The biaxial strain in the (0001) plane at which the mean nearest-neighbour distance of AlSb (wurtzite) reaches 2.6906 Å, within 0.0009 Å, is determined from r2SCAN calculations performed with VASP 6.6.1. Runs could be performed at 0, +0.8, +1.6 and +2.4 % only.

At 0 %, a value of 2.6750 Å is obtained. Because stretching a crystal usually moves its atoms apart and the current value was too low, +1.6 % was chosen for the next run, giving 2.6900 Å. The tolerance is therefore satisfied, and the search was completed after two runs.